## GaAlN2 (R3m): adjusting shear strain between [11-20] and [1-100] to reach a given minimum direct gap

Target: a minimum direct gap of 2.51 eV for GaAlN2 (R3m), to within 0.02 eV, by varying the shear strain between [11-20] and [1-100]. Calculations were done with revPBE in GPAW 26.7.0. Before the calculations, the structures were relaxed using PBEsol. Calculations can only be run at the following settings: 0, +2.25, +4.5 and +6.75 %.

The run at 0 % comes out at 2.81 eV. Starting from an extreme setting gave a value above the target. That leaves only the settings on one side, and +4.5 % comes next, at 2.62 eV. Drawing a straight line through the last two results suggests about +7.1 %. The nearest setting we can use is +6.75 %, giving 2.51 eV. Close enough to 2.51 eV, so the search is complete.